It is to be determined at which biaxial strain in the (001) plane the volume per atom of LaS (rock salt) is 25.50 Å³, with a tolerance of 0.09 Å³. PBE calculations in SIESTA are used for this. Only the settings -1, 0, +1 and +2 % are available for the runs.

A first run was made at 0 %, giving 25.77 Å³. The result so far is too high. Given that stretching a crystal usually gives it more volume, the appropriate next setting is -1 %, and the value obtained with it is 25.32 Å³. Between the neighbouring settings -1 % and 0 %, the results pass the target of 25.50 Å³, yet neither is within the tolerance. It is estimated by linear interpolation that the target is reached at about -0.6 %. The closest value obtained is 25.32 Å³, with -1 %.